# Search among crystals of space group Pm for a crystal with a given volume per atom

Aim: a crystal among 11 crystals of space group Pm with a volume per atom of 29.166 Å³, within 0.600 Å³. Method: PET-OMat-S+D3(BJ) in UPET, one candidate at a time.

The candidates and their known mean atomic masses:

```
candidate,mean atomic mass (u)
W3MoTe2S6,91.25
Al2Ga2In2Sb5As,92.23
Hf4GeSnN8,72.67
Cd4Te2SeS,101.98
TaNb2VO10,41.26
Ga2In2Sb3As,101.16
Al2InBP4,37.94
Be4IBr6Cl,56.49
Al2GaInP4,45.30
In4SbAs2P,95.23
GaInSe2,85.62
```

Earlier results for crystals of space group Pm show that those with a higher mean atomic mass mostly have a larger volume per atom. I use this to guide the choice of the next candidate.

I start with TaNb2VO10. Its volume per atom comes out as 13.840 Å³.

Since the result falls short of the target, I choose Ga2In2Sb3As, with a higher mean atomic mass of 101.16 u. It yields 30.275 Å³.

Linear estimate from the last two results: the target at a mean atomic mass near 97.12 u. The closest remaining candidate is In4SbAs2P, with 95.23 u, and it yields 29.312 Å³.

That matches the target of 29.166 Å³ within the tolerance, and I stop after three runs.